How to set the pressure so that MgTi2O4 (spinel) reaches a chosen lattice parameter a

We want the pressure at which MgTi2O4 (spinel) has a lattice parameter a of 8.249 Å, give or take 0.006 Å. The runs below use LDA in SIESTA. Only the following settings are available for the runs: 0, 2.5, 5 and 10 GPa.

A first calculation at 0 GPa comes out at 8.375 Å.
At this point the result is too high. The physics helps here: pressure usually shortens the lattice parameters. So 5 GPa is the sensible next step, and it returns 8.307 Å.
Drawing a straight line through the last two points puts the target near 9.3 GPa. The closest setting I can use is 10 GPa, and it gives 8.246 Å.
That is within the tolerance, so the search stops here.